We calculate the formation energy of 11 crystals of space group Pm one after another, with MACE-MPA-0+D3(BJ) in MACE, until one lands within 0.050 eV/atom of -0.285 eV/atom.

Earlier calculations give the volume per atom of each candidate:

```
candidate      volume per atom (Å³)
Zn5Ge3O8                     13.726
Al3SbAs2                     24.461
W3MoTe3Se5                   22.058
Ga3SbAs2                     24.667
Cd2Bi2BrClO4                 19.615
In3SbAs2                     30.626
Hf3Si3N8                     13.145
Ba2SeSO6                     17.234
Bi2Sb6Te6SeS5                28.307
ZrTiP2Cl2                    23.118
HfPtSe3S                     21.702
```

Among crystals of space group Pm, earlier results show that a larger volume per atom mostly goes with a higher formation energy. This guides the choice. For In3SbAs2, the first candidate, the calculation gives -0.120 eV/atom. The result exceeds the target. We move to a smaller volume per atom and pick Bi2Sb6Te6SeS5 (28.307 Å³), which gives -0.260 eV/atom. This crystal is the one the search looks for, and the search ends after two runs.